Aim: find the biaxial strain in the (001) plane at which Ba2MgWO6 (Fm-3m) has a volume per atom of 13.9 Å³ (tolerance 0.1 Å³). Method: optB88-vdW, run in SIESTA. Calculations are limited to the settings -1.6, -0.8, 0, +0.8 and +1.6 %.

Starting at −0.8 % gives 13.5 Å³.

The result is too low, and stretching a crystal usually gives it more volume. Moved to 0 % accordingly, which gives 13.6 Å³.

From a linear estimate the target lies at about +2.40 %. The run at +1.6 %, as near as is available, gives 13.9 Å³.

Inside the tolerance, so search finished. Total: three runs.